**Screening crystals that contain indium for a target volume per atom**

The target is a volume per atom of 11.4 Å³ within 0.7 Å³. Candidates are 11 crystals that contain indium, calculated successively with r2SCAN in the unnamed plane-wave code. For guidance, the mean atomic mass of each candidate is listed:

```
candidate   structure  mean atomic mass (u)
GaIn3Te2S4         Cm                  79.8
In3As2P          Pmm2                  87.5
LiInW2O6        Fm-3m                  58.5
In2O3           P-4m2                  55.5
InAgAuSn         P3m1                 134.6
Li2In2Ag          R3m                  70.3
GaIn3As2P2      P-4m2                  78.2
InCuSe2         P-4m2                  84.1
InSn        NiAs type                 116.8
Al2GaInN4          Pm                  36.8
In4SbP3           R3m                  84.2
```

Earlier results for crystals that contain indium show that a higher mean atomic mass mostly goes with a larger volume per atom, which guides the choice.

The first candidate, In4SbP3, gives 28.0 Å³. This is too high, so a crystal with a lower mean atomic mass follows: Al2GaInN4 (36.8 u), giving 11.8 Å³. This crystal fulfils the requirement, and the search is complete after two runs.